## Tuning the in-plane stress of GaN (wurtzite) by biaxial strain in the (11-20) plane

Exercise: at which biaxial strain in the (11-20) plane does the in-plane stress of GaN (wurtzite) reach -11.0 GPa, within 1.0 GPa? We answer this with PBE+D3(BJ) calculations in VASP 6.6.1. Consider only -3, -1.5, +1.5 and +3 %, since runs at any other setting are not possible here.

The run at +3 % returns 10.6 GPa. The value so far is too high. Since more stretching needs more tensile stress, the next setting is +1.5 %. It gives 5.5 GPa. A linear estimate based on the last two runs gives about -3.4 %. At -3 %, the nearest available setting, the result is -11.3 GPa. The result is within the tolerance of the target value, so no further run is needed. The search took three runs.

The complete sequence of runs is summarized below.

```
strain (%)  in-plane stress (GPa)
3                            10.6
1.5                           5.5
-3                          -11.3
```